We want to know at which thickness of a film with (110) faces the band gap of Mg2C (antifluorite) comes to 0.542 eV, allowing a deviation of 0.030 eV. Calculations with PBEsol+D3(BJ) in VASP give the answer. The structures used here come from an earlier relaxation with r2SCAN, not with the method of the present calculations. You may choose only among 3.8, 7.7, 11.5 and 15.3 Å, since no other settings can be run.

We start at 7.7 Å. This gives 0.294 eV. This is too low, and a single run does not show which way to go. So a second run is made at 3.8 Å. It gives 0.000 eV. This took us further from the target. A run on the other side, at 11.5 Å, yields 0.538 eV. This is within the tolerance, so the search ends after three runs.